# Searching crystals of space group Pmma for a wanted maximum atomic spin moment

This entry searches 13 crystals of space group Pmma for one with a maximum atomic spin moment of 4.2 μB, allowing 0.2 μB. I calculate candidates in turn with PBE+U, using VASP. The following table shows the volume per atom of the candidates, as obtained in earlier calculations.

| candidate | volume per atom (Å³) |
|---|---|
| GdLuRu2C4 | 13.6 |
| KCrIn2F10 | 14.6 |
| RbIn2CoF10 | 14.9 |
| CsV3F10 | 14.2 |
| KCr2InF10 | 13.7 |
| EuMgAl3Co | 19.3 |
| RbScCo2F10 | 13.5 |
| Gd2Pd3Ge2 | 20.4 |
| GdCoSn4 | 24.3 |
| EuZn4Co | 18.2 |
| SrLuNi2O5 | 12.1 |
| GdMgIn3Pt | 22.8 |
| Eu2Ni3Ge2 | 19.4 |

For crystals of space group Pmma, those whose volume per atom is larger have mostly had a maximum atomic spin moment that is larger as well, according to earlier results. That guides which candidate comes next. First candidate: GdLuRu2C4, with a maximum atomic spin moment of 6.9 μB. The result is above the target. I turn to a crystal with a smaller volume per atom, SrLuNi2O5 (12.1 Å³), which gives 1.6 μB. The last two results, on a straight line, call for a volume per atom near 12.8 Å³. RbScCo2F10 comes closest with 13.5 Å³ and gives 3.2 μB. Summary after three runs: the search found no crystal. With 4.2 μB as the target, the search rule and the results in hand place the wanted volume per atom between 13.5 Å³ and 13.6 Å³, and no remaining candidate has a value there. The closest result was 3.2 μB, for RbScCo2F10.